The search covers 9 crystals that contain carbon. Density is calculated successively with vdW-DF in SIESTA 5.4.2 until a value within 0.3 g/cm³ of 10.5 g/cm³ is found.

The following table lists the known mean atomic mass of each candidate.

| candidate | mean atomic mass (u) |
|---|---|
| HfTaC2 (P-4m2) | 95.87 |
| Ta2NbCN2 (Cm) | 82.47 |
| Zr2Nb4C3N3 (P3m1) | 52.68 |
| Ti2CN4 (P-3m1) | 23.40 |
| ZrNbC2 (P4/mmm) | 52.04 |
| Ta2Nb4C3N3 (P3m1) | 67.63 |
| NbSi2C3 (P3m1) | 30.85 |
| TiTa2CN2 (Cm) | 74.97 |
| ZrTa3C4 (R-3m) | 85.26 |

In earlier results for crystals that contain carbon, mean atomic mass and density mostly rise together: a higher mean atomic mass means a higher density. This informs which candidate is tried.

The first candidate is Ta2NbCN2. Its density is 11.3 g/cm³. Too high. Next candidate with a lower mean atomic mass: Ta2Nb4C3N3 (67.63 u), result 9.9 g/cm³. Linear estimate from the last two results: mean atomic mass ≈ 73.99 u. Nearest remaining candidate: TiTa2CN2 (74.97 u), result 10.6 g/cm³. The crystal sought has been found, after three runs.